**Using the biaxial strain in the (001) plane to bring the volume per atom of TiNbCN (Cm) to a wanted value**

The task in this exercise is to find the biaxial strain in the (001) plane that brings the volume per atom of TiNbCN (Cm) to 10.596 Å³, to within 0.020 Å³, using PET-MAD-S 1.6 as implemented in UPET. Calculations are available only at the following settings: -1.5, -0.75, 0, +0.75 and +1.5 %.

The first run, at 0 %, gives 10.492 Å³.
So far the result is too low. We know that stretching a crystal usually gives it more volume. Following that, the next run uses +0.75 % and yields 10.590 Å³.
This is within the tolerance, so the search ends.